Among 10 gallium vacancies in crystals that contain arsenic, we look for a crystal whose defect formation energy equals 2.613 eV within 0.080 eV. Each candidate is calculated in turn with PET-OMat-S in UPET.

The following table gives the outward shift of the neighbours of each candidate as obtained in earlier calculations.

| candidate | crystal structure | defect | mean outward shift of neighbours (Å) |
|---|---|---|---|
| GaIn3AsN3 | P3m1 | Ga vacancy, cell of 31 atoms | 0.29 |
| Al3GaBiAs3 | R3m | Ga vacancy, cell of 31 atoms | -0.17 |
| GaIn2As3 | P3m1 | Ga vacancy, cell of 23 atoms | -0.13 |
| Ga4Sb3As | P3m1 | Ga vacancy (site 3 of 4), cell of 31 atoms | -0.27 |
| AlGa3Sb2As2 | Pmm2 | Ga vacancy (site 2 of 4), cell of 31 atoms | -0.33 |
| Al3Ga5As8 | Cm | Ga vacancy (site 4 of 5), cell of 31 atoms | -0.11 |
| Al2Ga3SbAs4 | R3m | Ga vacancy (site 1 of 3), cell of 29 atoms | -0.37 |
| AlGa2As2P | I-4m2 | Ga vacancy, +2% biaxial strain in the (001) plane, cell of 29 atoms | -0.08 |
| AlGa3AsP3 | R3m | Ga vacancy (site 3 of 3), cell of 31 atoms | -0.07 |
| GaInAsN | P3m1 | Ga vacancy, cell of 35 atoms | 0.11 |

The choice follows a trend from earlier results for gallium vacancies in crystals that contain arsenic: those with a larger outward shift of the neighbours mostly show a higher defect formation energy. A first calculation for the Ga vacancy in Ga4Sb3As gives 1.826 eV. This is too low, so we turn to a crystal with a larger outward shift of the neighbours: the Ga vacancy in AlGa2As2P, with -0.08 Å, gives 3.802 eV. The last two results place the target at an outward shift of the neighbours of about -0.19 Å on a straight line. Nearest among the remaining crystals is the Ga vacancy in Al3GaBiAs3 (-0.17 Å), which gave 2.624 eV. This crystal meets the requirement, and no further candidates need checking.